Which of 9 crystals that contain phosphorus has a maximum zone-centre phonon frequency without LO shift of 471.93 cm⁻¹, within 30.00 cm⁻¹? The maximum zone-centre phonon frequency without LO shift is calculated with MACE-MPA-0 in MACE 0.3.16, one candidate at a time. Below, the known mean atomic mass is given for each candidate.

```
candidate         mean atomic mass (u)
TaV2MoP4 (P-6m2)                    63
CaZrPI (R3m)                        72
ZrHfPdP (P2_1/m)                   102
LiAsP3HO10 (C2)                     21
SiGe2P4 (P2_1/m)                    42
B2AsPO8 (I-4)                       21
ScIr6AsP3 (P-6)                    124
MgSnP2 (I-42d)                      51
MgSnP (P4/nmm)                      58
```

Earlier results for crystals that contain phosphorus show that those with a higher mean atomic mass mostly have a lower maximum zone-centre phonon frequency without LO shift, and this guides the choice.

The search begins with TaV2MoP4, which gives 305.71 cm⁻¹.

Too low. Next comes MgSnP2, whose mean atomic mass is lower at 51 u, and it gives 343.10 cm⁻¹.

SiGe2P4 follows, as its mean atomic mass of 42 u is lower and the last result was too low. The result is 451.75 cm⁻¹.

This is within the tolerance of the target, so this crystal is the one sought.